At which biaxial strain in the (100) plane does the density of Sc5InN6 (Cmmm) come to 4.867 g/cm³, within 0.008 g/cm³? I answered this with PBE calculations in VASP. Runs can be done at -0.75, 0, +0.75 and +1.5 % and at no other setting.

At +0.75 %, the first run gave 4.918 g/cm³. The value so far is too high. Since stretching a crystal usually lowers its density, I moved to +1.5 %, which gave 4.867 g/cm³. Since this lies within the tolerance, no further runs were needed. The search took two runs in total.